### Finding the biaxial strain in the (0001) plane that gives Pt3Ru5 (P-6m2) a chosen mean nearest-neighbour distance

Question: at which biaxial strain in the (0001) plane does the mean nearest-neighbour distance of Pt3Ru5 (P-6m2) reach 2.639 Å, within 0.001 Å? Calculations with PBEsol in VASP answer it. Runs are possible only at the following settings: -2, -1, 0, +1 and +2 %.

The first run, at -2 %, gives 2.620 Å.
So far the value is too low, and stretching a crystal usually moves its atoms apart. Hence the next run uses 0 %. Result: 2.639 Å.
The result is close enough to 2.639 Å, and the search is complete after two runs.